Picking out one of the crystals of space group P3m1 that contain sulfur by its minimum direct gap

The question is which of 8 crystals of space group P3m1 that contain sulfur has a minimum direct gap of 1.51 eV, within 0.02 eV. The minimum direct gap is calculated for one candidate at a time with PBE in GPAW. Before these calculations, all structures had been relaxed with PBEsol.

The mean atomic mass, known beforehand for all candidates, is given in the table below.

| candidate | mean atomic mass (u) |
|---|---|
| Zn2Pb2Te2SeS | 113.92 |
| Zn3Pb3Se5S | 103.72 |
| Cd2Pb2SeS3 | 101.80 |
| MgCd5S6 | 64.89 |
| Pb2SeS | 131.36 |
| BaHfS3 | 82.40 |
| Mg3Zn2CdS6 | 42.37 |
| Zn2CdS3 | 56.56 |

Since earlier results for crystals of space group P3m1 that contain sulfur show that a higher mean atomic mass mostly comes with a smaller minimum direct gap, that relation is used to decide which candidate to try.

MgCd5S6 was calculated first and gives a minimum direct gap of 1.40 eV. The result is too low, so a crystal whose mean atomic mass is lower comes next. That is Zn2CdS3 (56.56 u), which gives 1.50 eV. That matches the target of 1.51 eV, and the search ends after two runs.